The target is a mean nearest-neighbour distance of 1.9701 Å for HfSiC2 (R3m), within 0.0010 Å, and the setting to be found is the biaxial strain in the (0001) plane. All runs use PBEsol in VASP 6.6.1. Only the settings -2.4, -1.2, 0, +1.2 and +2.4 % can be used for the calculations.

A first run at 0 % gives 1.9636 Å. The value so far is too low. Since stretching a crystal usually moves its atoms apart, the next run moves to +1.2 %, which gives 1.9706 Å. That is within the accepted range of the target, so the search finishes here. An interpolation between the runs gives about +1.11 % as the setting for exactly 1.9701 Å.